### Search over strain along [0001] under uniaxial stress for the mean nearest-neighbour distance of Li3Nd2Ag (R-3m)

Target: a mean nearest-neighbour distance of 2.9599 Å for Li3Nd2Ag (R-3m), to within 0.0002 Å. Variable: strain along [0001] under uniaxial stress. Calculations: PBEsol, VASP. Calculations are available only at 0, +1, +2 and +3 %.

Run 1: 0 %, result 2.9647 Å. Run 1 was placed at a boundary setting and returned a value above the target. All remaining candidates lie on one side of it. The next run, at +2 %, returned 2.9593 Å.

With the target between the values at 0 % and +2 %, the next setting is +1 %, giving 2.9598 Å. The deviation from the target 2.9599 Å is within the tolerance, so the search stops here. Interpolation between the runs puts the exact value of 2.9599 Å at about +0.98 %.

The table below gives every run in chronological order.

| strain (%) | mean nearest-neighbour distance (Å) |
|---|---|
| 0 | 2.9647 |
| 2 | 2.9593 |
| 1 | 2.9598 |